Calculations with r2SCAN, carried out in VASP 6.6.1, were used to determine the pressure at which the maximum zone-centre phonon frequency without LO shift of ScTiN2 (P4/mmm) equals 618 cm⁻¹ within 2 cm⁻¹. Results exist for the settings 0, 5, 10 and 15 GPa only. Intermediate settings were not computed.

Starting at 0 GPa, the value obtained is 602 cm⁻¹. A value that is too low at the outermost setting leaves only one direction open. This was the outcome of the first run, and the search continued with 5 GPa, which gave 619 cm⁻¹. The search therefore ends, having required two runs in total.